The question here is at which biaxial strain in the (001) plane the density of LiLu4CuAg2S8 (Cm) reaches 6.20 g/cm³, within 0.01 g/cm³. We answer it with PET-MAD-S 1.6 calculations in UPET 0.3.1. The available settings are limited to -2.25, -1.5, -0.75 and 0 %.

The first run, at 0 %, gives 6.09 g/cm³. Our current value is too low, and stretching a crystal usually lowers its density. The search therefore moves to −0.75 %, which gives 6.14 g/cm³. From a straight line through the previous two runs, the estimate is about −1.65 %. The next run is at −1.5 %, as near to it as we can get, giving 6.20 g/cm³. The result falls within the tolerance, so the search is finished after three runs.